Here we search among 11 crystals of space group R3m for one with a maximum zone-centre phonon frequency without LO shift of 684.09 cm⁻¹, within 20.00 cm⁻¹. Each candidate is calculated in turn with PBE in VASP.

From earlier calculations, the bulk modulus of each candidate is already known, and the table below lists these values.

| candidate | bulk modulus (GPa) |
|---|---|
| AlGa3InSb5 | 43.39 |
| Ga2In3AsP4 | 60.71 |
| Al4InSb5 | 46.82 |
| Al5As2PN2 | 91.21 |
| Ga2In3As3P2 | 55.78 |
| KScPBr | 33.63 |
| Ga3InSb4 | 41.75 |
| Al2CS | 87.84 |
| LiInTe2 | 21.48 |
| Ga5SbAs4 | 56.27 |
| Al5AsP4 | 79.44 |

Among crystals of space group R3m, a higher bulk modulus has mostly gone together with a higher maximum zone-centre phonon frequency without LO shift in earlier results. This helps us decide which candidate to try. We start with Ga2In3As3P2, which gives 334.65 cm⁻¹. The result is below the target, so we pick a crystal with a higher bulk modulus. Al5As2PN2, at 91.21 GPa, gives 672.79 cm⁻¹. This crystal meets the target of 684.09 cm⁻¹ within the tolerance, which ends the search after two runs.